I want to find which of 11 crystals that contain carbon has a longitudinal speed of sound of 7.30 km/s, within 0.10 km/s. I calculate the longitudinal speed of sound one candidate at a time with MACE-MPA-0 in MACE 0.3.16.

Earlier calculations give the following volume per atom for the candidates:

| candidate | structure | volume per atom (Å³) |
|---|---|---|
| Mn4C3O | R-3m | 9.40 |
| V4CN3 | Cmmm | 8.70 |
| Si22SnC | P1 | 20.06 |
| GeSn3C2 | C222_1 | 20.07 |
| ZrHfCN | P4/mmm | 12.24 |
| Si2Ge3SnPbC | Pmm2 | 22.19 |
| TiMoSiC | P6_3mc | 12.77 |
| TaNbC | P3m1 | 13.90 |
| Ti7CrCN3 | C2 | 12.57 |
| ThB2C | R-3m | 12.53 |
| ZrHfSiC | Pmc2_1 | 14.45 |

I rely on a trend seen in earlier results for crystals that contain carbon: those with a larger volume per atom mostly have a lower longitudinal speed of sound.

The first run, on TiMoSiC, gives 7.01 km/s.

Too low, so I move to a smaller volume per atom and pick ZrHfCN (12.24 Å³). The result is 7.28 km/s.

This is the crystal I was looking for.